## Finding the strain along [111] under uniaxial stress that gives BP (zinc blende) a target density

This workflow looks for the strain along [111] under uniaxial stress that brings the density of BP (zinc blende) to 2.85 g/cm³, with a tolerance of 0.01 g/cm³. The calculations use GFN1-xTB in tblite. Calculations are possible at -2.4, -1.2, 0, +1.2 and +2.4 %. Settings in between these values are not covered.

At 0 %, the first calculation gives 2.90 g/cm³. The next setting follows from the fact that stretching a crystal usually lowers its density. Since the value so far is too high, the run is made at +2.4 %, and the result is 2.85 g/cm³. This result is within the tolerance, so the search ends here.